# Effective electron mass among crystals of space group Cm

To find which of 10 crystals of space group Cm came to an effective electron mass of 0.140 mₑ, within 0.008 mₑ, candidates were calculated singly in SIESTA with PW91. Structural relaxation had been done beforehand with PBE. Below, each candidate is listed with its band gap, taken from earlier calculations.

| candidate | band gap (eV) |
|---|---|
| Si9Ge5 | 0.6 |
| Al3Ga2Sb3As2 | 0.4 |
| ScGa3In2N6 | 1.0 |
| ScAl2GaIn2N6 | 1.5 |
| AlGa4As5 | 0.5 |
| Si3Sn2C5 | 1.1 |
| AlGa2As3 | 0.6 |
| MgZnSn2O6 | 1.6 |
| Ge2SnTe2Se | 0.3 |
| Zn2Cd2HgS5 | 1.0 |

In earlier results for crystals of space group Cm, those with a larger band gap tended to have a larger effective electron mass. Candidates were chosen with this in mind. AlGa2As3 was calculated first. Its effective electron mass was 0.038 mₑ. The result was too low, so a crystal with a larger band gap was taken next: Si3Sn2C5, whose band gap is 1.1 eV. It gave 0.300 mₑ. A candidate with a smaller band gap was needed because the result was too high. ScGa3In2N6, with 1.0 eV, gave 0.143 mₑ. This was the crystal sought, and the search ended after three runs.